### Control of volume per atom in Zr2Hf3N5 (Immm) by strain along [010] under uniaxial stress

At which strain along [010] under uniaxial stress does the volume per atom of Zr2Hf3N5 (Immm) come to 11.41 Å³, within 0.02 Å³? Calculations with PET-OMAD-S, performed in UPET, are used to answer this. Calculations are available only at the following settings: -4.5, -3, -1.5 and 0 %.

At 0 %, the initial run gives 11.53 Å³. The value so far is too high. Since stretching a crystal usually gives it more volume, the next run uses -1.5 %, which gives 11.42 Å³. This meets the tolerance, and the search is complete after two runs.